### A search of crystals with the spinel structure for a prescribed minimum direct gap

The question is which of 12 crystals with the spinel structure has a minimum direct gap of 0.751 eV, within 0.100 eV. The minimum direct gap is calculated for one candidate at a time with LDA in CP2K 2026.2.

For each candidate, the table below gives the mean nearest-neighbour distance obtained in previous calculations.

```
candidate  mean nearest-neighbour distance (Å)
In2CdO4                                   2.18
ZnAl2Se4                                  2.46
CdAl2O4                                   1.95
Ge2SiN4                                   1.84
In2CdS4                                   2.54
La2CdS4                                   2.66
ZnAl2O4                                   1.90
MgAl2O4                                   1.91
MgSc2S4                                   2.46
ZnAl2S4                                   2.32
Al2CdS4                                   2.42
Ga2CdO4                                   2.02
```

In earlier results for crystals with the spinel structure, the mean nearest-neighbour distance and the minimum direct gap mostly move in opposite directions, a larger mean nearest-neighbour distance corresponding to a smaller minimum direct gap. This trend directs the search. The first calculation, for ZnAl2O4, yields a minimum direct gap of 4.185 eV. Too high a result calls for a larger mean nearest-neighbour distance. The candidate La2CdS4, at 2.66 Å, gives 0.730 eV. This crystal is therefore the one sought, and the search ends.